For Nb3Ru4Mo (Pmmm), we search for the pressure that gives a mean nearest-neighbour distance of 2.691 Å within 0.002 Å. The calculations use r2SCAN in GPAW. Calculations are possible at 0, 5, 10 and 20 GPa and at no intermediate or further settings.

A first calculation at 10 GPa gives 2.679 Å.

The value so far is too low. Since pressure usually brings the atoms closer together, the next run moves to 5 GPa, which gives 2.691 Å. This is close enough to the target of 2.691 Å, which ends the search after two runs.